Among 12 crystals that contain nitrogen, which one has an effective electron mass of 0.568 mₑ, within 0.020 mₑ? We calculate the effective electron mass one candidate at a time with revTPSS in VASP 6.6.1. The earlier calculations give us the band gap of every candidate, as the table shows:

| candidate | band gap (eV) |
|---|---|
| Mg4HfSi2SnN8 (P1) | 2.55 |
| ScAlN2 (P3m1) | 3.07 |
| Sc3GaN4 (P-43m) | 1.93 |
| Sn3N4 (Fd-3m) | 0.41 |
| BaSrIN (R3m) | 1.54 |
| Ge3N4 (Fd-3m) | 1.90 |
| Sc3AlInN5 (R3m) | 0.89 |
| Mg4Si2GeSnN8 (P1) | 2.70 |
| Sc3In2N5 (I4/mmm) | 0.39 |
| ScGaIn2N4 (Cm) | 0.79 |
| ScAlN2 (P-4m2) | 2.02 |
| Y2AlIn3N6 (Cm) | 0.42 |

Among earlier results for crystals that contain nitrogen, those with a larger band gap mostly have a larger effective electron mass, so that is what guides the choice here.

First up is ScAlN2 (P3m1), which gives 1.213 mₑ.

We're above the target, so we pick Sc3AlInN5, whose band gap of 0.89 eV is smaller. That gives 0.447 mₑ.

The linear estimate from the last two results is a band gap of about 1.23 eV. Of those left, BaSrIN is nearest, with 1.54 eV, and it comes out at 0.550 mₑ.

That settles it: this crystal is the one we were looking for.